### Picking one of the crystals that contain zirconium by its effective hole mass

Among 10 crystals that contain zirconium, we look for an effective hole mass of 0.757 mₑ. Anything within 0.050 mₑ will do. The effective hole mass comes from PBEsol calculations in SIESTA, done for one candidate after another. Before these calculations, each structure was relaxed with PBE.

We already know the band gap of every candidate from earlier calculations. Here they are.

| candidate | structure | band gap (eV) |
|---|---|---|
| SrLiLaZr3O9 | P3m1 | 3.218 |
| ZrSiC2 | P3m1 | 0.386 |
| Zr6SiGeO16 | C2 | 3.862 |
| ZrSiC2 | R3m | 0.941 |
| CsLaZr2O6 | Amm2 | 2.974 |
| RbLaZrHfO6 | Cm | 3.082 |
| ZrHfSi2Ge2N8 | Pm | 1.915 |
| Zr3HfSe8 | I-42m | 0.504 |
| Zr3HfS8 | I-42m | 0.821 |
| Zr3TiO8 | I-42m | 3.351 |

For crystals that contain zirconium, past results show a trend. When the band gap is larger, the effective hole mass is mostly larger as well. We let this guide the search. We start with Zr3TiO8. The result is 1.624 mₑ. Above the target, so the next candidate should have a smaller band gap. ZrHfSi2Ge2N8, at 1.915 eV, gives 1.496 mₑ. Since the value exceeds the target, the next candidate should have a smaller band gap. This is ZrSiC2 (P3m1), at 0.386 eV, which yields 0.207 mₑ. A linear estimate from the last two results points to a band gap near 1.038 eV. The closest remaining candidate is ZrSiC2 (R3m), with 0.941 eV. Its result is 0.772 mₑ. That is our crystal. In total we made four runs.